We looked for a crystal with an electron affinity of 3.174 eV, give or take 0.090 eV, among 9 films with (001) faces that contain oxygen. Candidates were calculated one by one with LDA in Quantum ESPRESSO. The structures used here come from an earlier relaxation with PBE.

Earlier calculations give the band gap of each candidate, listed below.

```
candidate      crystal structure                     film  band gap (eV)
YNbO4(001)                  P2/c                   10.6 Å            3.4
Li2CO3(001)                 C2/c                   11.5 Å            5.0
GeO2(001)               P4_32_12                    9.1 Å            1.8
SiO2(001)               P4_12_12                    5.3 Å            3.3
ZrO2(001)                      –   14 Å, O at the surface            3.0
CO2(001)                P4_12_12                   16.9 Å            5.5
PbSeO3(001)               P2_1/m                   19.2 Å            3.0
ScAlO3(001)                 C2/m                   12.8 Å            3.7
Zr5Se2O8(001)                  –  14 Å, Se at the surface            1.6
```

The choice is guided by earlier results for films with (001) faces that contain oxygen, where the electron affinity is mostly smaller when the band gap is larger.

We start with Zr5Se2O8(001), which gives 4.840 eV. Since that is too high, we pick PbSeO3(001), whose band gap is larger at 3.0 eV. Its result is 3.114 eV. That matches the target of 3.174 eV, so the search ends here.